At which pressure does the band gap of HfPbSO2 (P4/mmm) reach 1.451 eV, within 0.008 eV? Calculations with PBE in GPAW answer this. We can compute the crystal only at 0, 5, 10 and 15 GPa.

We start at 10 GPa and obtain 1.354 eV.

We are below the target but cannot yet tell which way to move, so the next run uses 0 GPa and returns 1.446 eV. That is within the tolerance, so the search stops here.